The aim is to find, among 12 crystals of space group C2/m, a crystal whose volume per atom is 14.19 Å³ to within 0.50 Å³. The volume per atom was computed with LDA in SIESTA 5.4.2, one candidate at a time. Before the search, the mean atomic mass of each candidate was already available. It is listed below.

```
candidate   mean atomic mass (u)
ReMoS4                      68.4
VPt2Te6                    134.1
Li2P3                       21.4
Hf2In2O7                    63.5
PdBi2S6                     79.6
TaNbO5                      50.6
ZrTiN2                      41.8
TiO2                        26.6
Nb2WMo2                    112.3
WP2                         81.9
Hg3Os4Si3                  144.7
Zr2Si3GeN8                  32.2
```

For crystals of space group C2/m, earlier results indicate that the volume per atom is mostly larger where the mean atomic mass is higher. The choice of candidates follows this trend. For the first candidate, VPt2Te6, the calculation yields a volume per atom of 24.56 Å³. Too high a value calls for a lower mean atomic mass. The next candidate is ZrTiN2, at 41.8 u, and it gives 10.49 Å³. Fitting a straight line to the last two results gives a mean atomic mass of about 66.1 u for the target. The next candidate is ReMoS4 (68.4 u), the nearest one remaining, which gives 16.56 Å³. The linear estimate based on the last two results is a mean atomic mass of about 58.0 u. We therefore calculated Hf2In2O7, whose mean atomic mass of 63.5 u is the closest among those left, and obtained 14.46 Å³. This crystal satisfies the target of 14.19 Å³, which ends the search.